### Search over share of Te replaced by S for a prescribed heat capacity at 300 K of KLiTe (P4/nmm)

The aim here is to find the share of Te replaced by S for which KLiTe (P4/nmm) has a heat capacity at 300 K of 24.02 J/(K·mol of atoms), to within 0.05 J/(K·mol of atoms). Calculations were carried out with VASP at the PBEsol level. Runs are available at 0, 25, 50, 75 and 100 % and at no other settings.

The first run, at 0 %, gives 24.27 J/(K·mol of atoms).

Since the first run was made at an extreme setting and the value obtained was too high, the remaining settings all lie on one side. Of these, 50 % is the next, and it gives 24.02 J/(K·mol of atoms). This meets the target within the tolerance, and the search is therefore complete.